Among 16 crystals of space group I-4 that contain tellurium, we search for one whose elastic constant C33 equals 59.88 GPa to within 1.00 GPa. Each candidate is calculated in turn with PET-OMat-S in UPET 0.3.1.

For each candidate, the table below lists the formation energy obtained in earlier calculations.

```
candidate    formation energy (eV/atom)
AlGaCu2Te4                      -0.3142
ZnAgAuGeTe4                     -0.1759
Zn4HgTe5                        -0.4086
BeCu2GeTe4                      -0.1691
MgAg2SiTe4                      -0.2874
MnCuAgSiTe4                     -0.0936
ZnAg2GeTe4                      -0.1968
AlInCu2Te4                      -0.3105
MgCu2GeTe4                      -0.2703
Zn2CdHgTe4                      -0.3884
Mg4HgTe5                        -0.7311
ZnCuAgSiTe4                     -0.1727
LiIn2AgTe4                      -0.4747
MgCu2SnTe4                      -0.3173
NaAl2AgTe4                      -0.5139
Cd4HgTe5                        -0.3994
```

Among crystals of space group I-4 that contain tellurium, a higher formation energy has mostly gone together with a higher elastic constant C33 in earlier results, and the search makes use of this. A first calculation on Cd4HgTe5 yields 43.54 GPa. As the value is too low, the next candidate should have a higher formation energy. For BeCu2GeTe4, with -0.1691 eV/atom, the calculation gives 72.05 GPa. A straight line through the last two results puts the target at a formation energy of about -0.2674 eV/atom. Among the remaining candidates, MgCu2GeTe4 comes nearest, at -0.2703 eV/atom, and it gives 60.59 GPa. That crystal meets the target within the tolerance, so the search concludes here, having taken three runs.